At which biaxial strain in the (10-10) plane does MgZnCd2O4 (P3m1) have a mean nearest-neighbour distance of 2.056 Å? A deviation of up to 0.001 Å is accepted. The search uses PBE calculations run in SIESTA. The set of accessible settings is limited to -2.4, -1.2, 0, +1.2 and +2.4 %.

A first run at 0 % gives 2.073 Å.

The current value is too high. It is known that stretching a crystal usually moves its atoms apart. The next setting is chosen on that basis. The run uses -1.2 %. It gives 2.064 Å.

A linear estimate from the last two runs gives about -2.3 %. The closest setting available is -2.4 %. The run there gives 2.056 Å.

This lies within the tolerance. The search ends after three runs.